To find a crystal among 11 films that contain nitrogen with a minimum direct gap of 1.082 eV, within 0.090 eV, the candidates were calculated one by one with PBE, using Quantum ESPRESSO 7.5. Before the search, the mean nearest-neighbour distance of every candidate was available from earlier work, and these values were tabulated as follows.

```
candidate        crystal structure                     film  mean nearest-neighbour distance (Å)
YSc4N5(100)                   C2/m                   14.1 Å                                 2.16
Al5Ga2N7(11-20)                  –  11 Å, Ga at the surface                                 1.88
Al4N3F3(100)                    C2                    8.2 Å                                 1.86
InN(11-20)                wurtzite                    5.4 Å                                 2.11
YN(001)                  rock salt                    9.8 Å                                 2.35
ScGaN2(11-20)                 P3m1                    6.7 Å                                 1.96
AlB3N4(11-20)                 P3m1                    4.1 Å                                 1.53
BN(110)                zinc blende                   12.8 Å                                 1.54
ScIn2N3(100)                Cmc2_1                   10.7 Å                                 2.10
Ga3AsPN(11-20)                P3m1                    7.5 Å                                 2.16
NbN(110)                    I4_1md                    5.1 Å                                 2.12
```

For films that contain nitrogen, a larger mean nearest-neighbour distance had mostly coincided with a smaller minimum direct gap in earlier results, so candidates were selected with this in mind. First, Al4N3F3(100) was calculated, with a result of 2.438 eV. Since the result was too high, the next candidate was chosen with a larger mean nearest-neighbour distance. This was YSc4N5(100) (2.16 Å), which gave 0.321 eV. The last two results, joined by a straight line, pointed to a mean nearest-neighbour distance of about 2.05 Å. The nearest remaining candidate, ScIn2N3(100) with 2.10 Å, gave 1.301 eV. From the last two results, a straight line suggested a mean nearest-neighbour distance of about 2.11 Å. Among those left, InN(11-20) was nearest at 2.11 Å, and its result was 0.365 eV. The closest value obtained was 1.301 eV, for ScIn2N3(100). The results up to that point, read together with the rule used to choose candidates, indicated that the wanted crystal would have a mean nearest-neighbour distance between 2.10 Å and 2.11 Å. Because no remaining candidate had a mean nearest-neighbour distance within that range, the search was concluded after four runs without a match.